## Ba2ZrSnO6 (P4/mmm): finding the biaxial strain in the (001) plane that gives the wanted strain normal to the plane

The task: find the biaxial strain in the (001) plane at which Ba2ZrSnO6 (P4/mmm) has a strain normal to the plane of 1.6 %, within 0.1 %. We use rigid-ion Morse in LAMMPS for each run. The calculations can be done at -2.4, -1.2, +1.2 and +2.4 %. No other settings are available.

At +2.4 %, the first run gives -1.3 %. With the value too low, we look to what we know: a crystal that is stretched in a plane usually gets thinner across it. This points to -1.2 %, which gives 0.7 %. Draw a straight line through the last two results. It hits the target near -2.8 %. We run at -2.4 %, the closest setting we have, and get 1.5 %. This is close enough to the target of 1.6 %, and we stop after three runs.